### Finding the strain along [111] under uniaxial stress that gives Ba2ZrPbO6 (Fm-3m) a wanted volume per atom

The task in this entry is to find the strain along [111] under uniaxial stress at which the volume per atom of Ba2ZrPbO6 (Fm-3m) comes to 15.34 Å³, with a tolerance of 0.01 Å³. I use MS0 in VASP. Calculations can be done at -1, -0.5, 0, +0.5 and +1 % and at no other settings.

Beginning with 0 %, I get 15.38 Å³. So far the result is too high. It is known that stretching a crystal usually gives it more volume. This points me to -0.5 %, and that run gives 15.34 Å³. This is within the tolerance, so I stop here.